The biaxial strain in the (0001) plane is sought at which the density of Cd4SeS3 (R3m) comes to 4.717 g/cm³, to within 0.010 g/cm³. Runs use PBE with VASP 6.6.1. Calculations are available only at -1, 0, +1 and +2 %.

Starting at +1 %, the run gives 4.750 g/cm³.

The current result is too high, and stretching a crystal usually lowers its density. The search therefore moves to +2 %. This gives 4.695 g/cm³. The search ends without a setting that satisfies the tolerance. The results for the neighbours +1 % and +2 % lie on either side of 4.717 g/cm³. The better of the two is +2 %, at 4.695 g/cm³. Linear interpolation between them suggests a setting of about +1.6 %.